# The mean nearest-neighbour distance of NbO2 (C2/m) as a function of biaxial strain in the (100) plane

Using PBEsol in Quantum ESPRESSO, we search for the biaxial strain in the (100) plane at which NbO2 (C2/m) has a mean nearest-neighbour distance of 1.9210 Å, to within 0.0006 Å. Calculations are available only at -1.2, 0, +1.2 and +2.4 %.

The first run, at 0 %, gives 1.9272 Å.

It is known that stretching a crystal usually moves its atoms apart. As the result was too high, the search moved to -1.2 % and obtained 1.9212 Å.

The target of 1.9210 Å is thus met within the tolerance, and the search stops here.